Searching among crystals of space group F-43m for a given maximum zone-centre phonon frequency without LO shift

The task: find which of 15 crystals of space group F-43m reaches a maximum zone-centre phonon frequency without LO shift of 240.17 cm⁻¹, within 30.00 cm⁻¹, calculating one candidate at a time with MACE-MPA-0 in MACE 0.3.16. Known values of mean nearest-neighbour distance from earlier calculations:

| candidate | mean nearest-neighbour distance (Å) |
|---|---|
| TiTaRuW | 2.741 |
| TaAlCo4 | 2.466 |
| BaNaCeAsO6 | 2.124 |
| MnCoCuPb | 2.700 |
| SrYTaZnO6 | 2.150 |
| NiAu2Sn | 2.824 |
| CaMgAl4O8 | 1.962 |
| CaTiSnPbO6 | 2.145 |
| Al4GaCuO8 | 1.912 |
| NiPdRh4S8 | 2.302 |
| HfTiSnPbO6 | 2.164 |
| CaYMg4 | 3.227 |
| Li2GaPt | 2.632 |
| TaAlCuAg | 2.717 |
| BaSnSO6 | 1.878 |

In earlier results for crystals of space group F-43m, mean nearest-neighbour distance and maximum zone-centre phonon frequency without LO shift mostly move in opposite directions, a larger mean nearest-neighbour distance coming with lower values of maximum zone-centre phonon frequency without LO shift. The next candidate is chosen accordingly. First comes BaSnSO6, which gives 627.04 cm⁻¹. The value is too high, so TaAlCo4 is tried next for its larger mean nearest-neighbour distance of 2.466 Å. It gives 364.16 cm⁻¹. A linear estimate from the last two results points to a mean nearest-neighbour distance of about 2.743 Å. The nearest remaining candidate is TiTaRuW, at 2.741 Å, which gives 241.52 cm⁻¹. This crystal is the one looked for, found after three runs.